### A search among crystals of space group P-3m1 for a given formation energy

Goal: find, among 12 crystals of space group P-3m1, a crystal whose formation energy is within 0.100 eV/atom of -0.508 eV/atom. The formation energy of each candidate is calculated separately with SevenNet-l3i5+D3(BJ) in SevenNet. The candidates and their volumes per atom, as obtained in earlier calculations, are as follows.

| candidate | volume per atom (Å³) |
|---|---|
| Rb2PtGe2 | 40.33 |
| Mg2SnO4 | 12.12 |
| ScAlCu2O4 | 11.32 |
| HfSn4Se10 | 25.93 |
| Mg2SiO4 | 10.49 |
| Al2Cd2Se5 | 24.34 |
| ScInCu2O4 | 13.28 |
| Zn2Al2Se5 | 22.20 |
| CdI2 | 35.64 |
| La2O3 | 16.21 |
| La2SO2 | 19.47 |
| Mg2GeO4 | 11.07 |

Within crystals of space group P-3m1, earlier results link a larger volume per atom to a higher formation energy in most cases. Candidates are chosen with this in mind.

Candidate 1, ScAlCu2O4, yields -2.179 eV/atom.

Since the value is below the target, the next candidate has a larger volume per atom: HfSn4Se10 at 25.93 Å³, giving -0.565 eV/atom.

With this result the crystal in question is found, after two runs.